### Finding the strain along [001] under uniaxial stress at which AlGaB2N4 (Cm) reaches a target volume per atom

The task is to bring the volume per atom of AlGaB2N4 (Cm) to 8.34 Å³, within 0.01 Å³, by changing the strain along [001] under uniaxial stress. Each run is a MACE-MPA-0 calculation in MACE. The available settings are -3, -1.5, 0, +1.5 and +3 %. Runs at any other setting are not possible.

We begin with +3 % and obtain 8.53 Å³. With the value too high, and knowing that stretching a crystal usually gives it more volume, we choose +1.5 %. This run gives 8.46 Å³. A straight line through the last two runs reaches the target at about −1.1 %. The nearest available setting is −1.5 %. It gives 8.34 Å³. This meets the target. The search is over after three runs.

All runs described above are listed here in order.

```json
[
  {"strain (%)": 3, "volume per atom (Å³)": 8.53},
  {"strain (%)": 1.5, "volume per atom (Å³)": 8.46},
  {"strain (%)": -1.5, "volume per atom (Å³)": 8.34}
]
```